The aim was to find the biaxial strain in the (001) plane at which the in-plane stress of Ni2SiGe (Pmc2_1) reached −2.8 GPa, within 0.5 GPa. Each run was a PET-MAD-S 1.6 calculation in UPET. The settings open to the runs were limited to -3, -1.5, +1.5 and +3 %.

At +1.5 %, the first result was 2.3 GPa. The last value was too high. The next setting, −3 %, was taken from the side indicated by the fact that more stretching needs more tensile stress, and the run gave −5.4 GPa. The straight line through the two latest points met the target at about −1.5 %. At −1.5 %, the nearest available setting, the result was −2.6 GPa. The result matched the target of −2.8 GPa within the tolerance, and no further runs were made.